In this exercise, the biaxial strain in the (001) plane is varied until the in-plane stress of C (diamond) equals 16.490 GPa within 2.000 GPa. The values are calculated with Tersoff using LAMMPS. The search is restricted to the settings at which runs can be performed, namely -2, -1, +1 and +2 %.

The calculation at +1 %, our starting point, gives 11.383 GPa. As the value found so far is too low and more stretching needs more tensile stress, the search continues with +2 %. The result at this setting is 21.866 GPa. We conclude that the target of 16.490 GPa cannot be met with the available settings. It falls between the results for +1 % and +2 %, neighbours in the list, and both miss the tolerance. The closest result, 11.383 GPa, belongs to +1 %. A linear fit between the two points reaches the target at about +1.5 %.